We want to know at what strain along [111] under uniaxial stress the mean nearest-neighbour distance of Hg4Te3Se (P-43m) comes to 2.704 Å, give or take 0.001 Å. To find out, we run SevenNet-0+D3(BJ) in SevenNet. The settings we are able to run are -3.6, -2.4, -1.2 and 0 %, and no others.

The first setting is 0 %, which gives 2.758 Å. A value that is too high has to be corrected, and because stretching a crystal usually moves its atoms apart, the correction means going to -1.2 %. That run gives 2.704 Å. This value is close enough to the target, and we stop after two runs.